Goal: find the biaxial strain in the (0001) plane at which the strain normal to the plane of SnS2 (CdI2 type) reaches −0.945 %, within 0.090 %. We run PBE+D3(BJ) calculations in GPAW 26.7.0. The setup allows runs at -1, -0.5, +0.5 and +1 % and at no other settings.

At +0.5 % the calculation returns −0.478 %.
So far the value is too high, and a crystal that is stretched in a plane usually gets thinner across it. This points to +1 % as the next setting. It gives −0.960 %.
That lies close enough to −0.945 %, and the search ends after two runs.
Interpolation between the runs gives about +0.984 % for exactly −0.945 %.